## Finding the biaxial strain in the (001) plane that gives Sn3PbTe2Se2 (I4/mmm) the wanted strain normal to the plane

For Sn3PbTe2Se2 (I4/mmm), I look for the biaxial strain in the (001) plane that brings the strain normal to the plane to 0.242 %, with a tolerance of 0.020 %. Each run is an LDA calculation in Quantum ESPRESSO. The settings at which I am able to carry out runs are -3, -1.5, +1.5 and +3 %.

The first run, at +1.5 %, gives -0.125 %. My result is too low at this point. Since a crystal that is stretched in a plane usually gets thinner across it, the next setting should be -1.5 %. It gives 0.120 %. A linear estimate based on the last two runs gives about -3.0 %. Since -3 % is the nearest setting available, I run it and find 0.240 %. This is within the tolerance, so the search ends here.

For reference, here are all the runs from this section, in the order I carried them out.

\begin{tabular}{lr}
\hline
strain (\%) & normal strain (\%) \\
\hline
1.5 & -0.125 \\
-1.5 & 0.120 \\
-3 & 0.240 \\
\hline
\end{tabular}